Target: minimum direct gap = 1.764 eV ± 0.100 eV. Candidates: 13 crystals that contain aluminium. Method: WC in FLEUR, one candidate per run. The geometries were taken from a prior relaxation with r2SCAN.

The mean atomic mass of each candidate, known beforehand, is given in the table.

| candidate | mean atomic mass (u) |
|---|---|
| LaYAl2O6 (P4/mmm) | 38 |
| Al4GaAsP4 (R3m) | 38 |
| Sr2AlSbO6 (Fm-3m) | 42 |
| BeAl2C2 (P-3m1) | 17 |
| AlH2F (P4/mmm) | 12 |
| YAl4N5 (I4/m) | 27 |
| LaAlO3 (Imma) | 43 |
| InAlN2 (C2/m) | 42 |
| Al4GaN5 (R-3m) | 25 |
| Al3As2P (I-4m2) | 44 |
| Al4As3P (Amm2) | 45 |
| AlCdSbS (R3m) | 73 |
| AlGa5N6 (R3) | 38 |

Rule from earlier results, limited to crystals that contain aluminium: a higher mean atomic mass mostly goes with a smaller minimum direct gap. This rule guides the choice. The first run, on InAlN2, yields 1.941 eV. Since the value lies above the target, Al3As2P is chosen for its higher mean atomic mass of 44 u. It yields 1.718 eV. With this result the crystal matches the target of 1.764 eV within the tolerance, and the search stops.